The aim is the strain along [010] under uniaxial stress at which MoO3 (P2_1/m) has a minimum direct gap of 2.647 eV, within 0.007 eV. Runs with optB88-vdW in Quantum ESPRESSO 7.5 are used to find it. Structures used here come from an earlier relaxation with rVV10. Runs are available only at -0.8, 0, +0.8 and +1.6 %.

A first calculation at 0 % yields 2.691 eV. Too high, but the direction is not yet known, so the next run is at +0.8 %. It gives 2.643 eV. This is within the tolerance. The search ends after two runs.